Calculations with PET-MAD-S 1.6 in UPET 0.3.1 were used to determine at which biaxial strain in the (10-10) plane the in-plane stress of GaInCu2O4 (P-3m1) came to -3.2 GPa, within 0.6 GPa. Only the settings -2, -1, +1 and +2 % were available for the runs.

At +2 %, the first run gave 5.9 GPa. Because more stretching needs more tensile stress, and the value obtained so far was too high, the appropriate next setting was -1 %. It gave -3.2 GPa. The search was therefore finished, having reached -3.2 GPa within the tolerance.